At what pressure does the density of PtSi (Pnma) reach 12.669 g/cm³, within 0.040 g/cm³? Calculations with LDA in SIESTA are used to answer this. Runs can be performed only at 0, 3, 6 and 12 GPa.

The initial run is made at 12 GPa and gives 13.231 g/cm³. The value so far is too high. Since pressure raises the density, the next setting is 6 GPa, which gives 12.913 g/cm³. A straight line through the last two runs reaches the target at about 1.4 GPa. The nearest available setting, 0 GPa, gives 12.564 g/cm³. A linear estimate from the last two results places the target near 1.8 GPa. The closest setting that can be used is 3 GPa, which yields 12.742 g/cm³. The search ends without a setting within the tolerance. Neighbouring settings 0 GPa and 3 GPa give results on either side of 12.669 g/cm³. Of these, 3 GPa is closer, with 12.742 g/cm³. Interpolating linearly places the target at about 1.8 GPa.